The formation energy of crystals that contain vanadium and the search for a target value

The task here is to find, among 11 crystals that contain vanadium, a crystal whose formation energy is -0.32 eV/atom within 0.03 eV/atom. Each candidate is calculated in turn with SevenNet-l3i5 in SevenNet 0.13.0.

We begin from the mean nearest-neighbour distance of the candidates, taken from earlier calculations and given in the table that follows.

```json
[
  {"candidate": "TiNbVN3 (Imm2)", "mean nearest-neighbour distance (Å)": 2.0789},
  {"candidate": "Zr3VMo2N6 (P3m1)", "mean nearest-neighbour distance (Å)": 2.2079},
  {"candidate": "V6AlAs (Pm-3)", "mean nearest-neighbour distance (Å)": 2.4591},
  {"candidate": "HfVNi2 (P4/mmm)", "mean nearest-neighbour distance (Å)": 2.5876},
  {"candidate": "VGe3 (Pm-3n)", "mean nearest-neighbour distance (Å)": 2.6210},
  {"candidate": "V3Ga (Pm-3n)", "mean nearest-neighbour distance (Å)": 2.4638},
  {"candidate": "V3Mo (P4/mmm)", "mean nearest-neighbour distance (Å)": 2.6371},
  {"candidate": "V3N5 (Cmcm)", "mean nearest-neighbour distance (Å)": 1.8341},
  {"candidate": "VSbSe4 (Imma)", "mean nearest-neighbour distance (Å)": 2.5667},
  {"candidate": "Li3VTe3S (R3m)", "mean nearest-neighbour distance (Å)": 2.3783},
  {"candidate": "V2Mn2SiGe (P4mm)", "mean nearest-neighbour distance (Å)": 2.4097}
]
```

Among crystals that contain vanadium, a larger mean nearest-neighbour distance mostly goes with a higher formation energy, as earlier results show. This tells us which candidates to try first.

1. Starting with V3Ga, we obtain a formation energy of -0.17 eV/atom.
2. The result lies above the target, and we therefore turn to a crystal with a smaller mean nearest-neighbour distance: Li3VTe3S, whose mean nearest-neighbour distance is 2.3783 Å. It gives -0.76 eV/atom.
3. The linear estimate from the last two results is a mean nearest-neighbour distance of about 2.4421 Å. Among the remaining crystals, V6AlAs, with 2.4591 Å, is nearest, and its value is -0.30 eV/atom.

With this value inside the tolerance, the search is complete after three runs, and this crystal is the one sought.